### Tuning the band gap of Ga3AlN4 (P3m1) through the strain along [0001] under uniaxial stress

This section asks which strain along [0001] under uniaxial stress gives Ga3AlN4 (P3m1) a band gap of 2.20 eV, within 0.01 eV. Each run is a PBEsol calculation in SIESTA. The crystal structures had been relaxed beforehand with r2SCAN. The choice is restricted to the settings -1.6, -0.8, 0, +0.8 and +1.6 %, since runs are possible at these values only.

A first calculation at 0 % yields 2.35 eV. The value is above the target. One run alone cannot tell us the direction, so we try -0.8 % next and obtain 2.42 eV. From a linear estimate based on the last two runs, the target lies at about +1.71 %. Running at +1.6 %, the nearest available setting, yields 2.20 eV. Since this lies within the tolerance, no further runs are needed.